For MoS2 (P6_3/mmc), the biaxial strain in the (0001) plane is sought at which the density equals 5.31 g/cm³, with a tolerance of 0.01 g/cm³. The values are obtained from calculations with PBE+D3(BJ) in GPAW 26.7.0. The set of permitted settings comprises -3, -2, -1 and 0 % and nothing beyond these.

A first calculation is carried out at −3 % and returns 5.40 g/cm³. The result so far is too high. The relation that stretching a crystal usually lowers its density determines the side on which the search continues, and the calculation at −2 % yields 5.31 g/cm³. This agrees with the target within the tolerance, so no further calculation is required.